Setting the density of SiSnC2 (P-4m2) by varying the biaxial strain in the (100) plane

Using UPET 0.3.1 with PET-OMat-S, runs at several settings were made to find the biaxial strain in the (100) plane at which the density of SiSnC2 (P-4m2) is 5.297 g/cm³, within 0.009 g/cm³. Only the settings -1, -0.5, 0, +0.5 and +1 % were available for the runs.

The first run, at 0 %, gives 5.383 g/cm³.

It is known that stretching a crystal usually lowers its density. As the current value was too high, this pointed towards +0.5 %, and that run returned 5.338 g/cm³.

According to a straight line through the last two points, the target lies at about +0.96 %. The nearest setting that can be used is +1 %, which gives 5.294 g/cm³.

This is close enough to the target of 5.297 g/cm³, so the search ended after three runs.